Here is the question. At which pressure does the minimum direct gap of AlP (zinc blende) reach 5.271 eV, within 0.030 eV? We answer it with PBE0 calculations in VASP 6.6.1. The structures were relaxed beforehand. That was done with PBEsol. There are runs at 0, 1.5, 3 and 4.5 GPa. Those are the only settings we can use.

The first run is at 0 GPa. It gives 4.906 eV. At the extreme setting used first, the computed value is too low. The remaining settings lie on a single side, and 3 GPa is taken next. It gives 5.208 eV. Still short of the target, though moving the right way. At 4.5 GPa we get 5.336 eV. Look at 3 GPa and 4.5 GPa, which sit next to each other. The target 5.271 eV falls between their results. But neither one is close enough. Of the two, 3 GPa comes closest, at 5.208 eV. Drawing a line between them, we would hit the target near 3.7 GPa.